The aim is to find the share of Ge replaced by Si at which the density of Ge (diamond) reaches 5.0 g/cm³, within 0.1 g/cm³. Calculations with PET-OMat-S in UPET are used. The available settings are limited to 0, 37.5, 50, 87.5 and 100 %.

We start at 37.5 % and obtain 4.1 g/cm³. The value is too low. With a single run the direction is unclear, so a second run is made at 50 %. It gives 3.8 g/cm³. The direction was wrong. A run on the other side, at 0 %, gives 5.0 g/cm³. This lies within the tolerance, and the search is complete.

All runs described above, in the order performed:

| share replaced (%) | density (g/cm³) |
|---|---|
| 37.5 | 4.1 |
| 50 | 3.8 |
| 0 | 5.0 |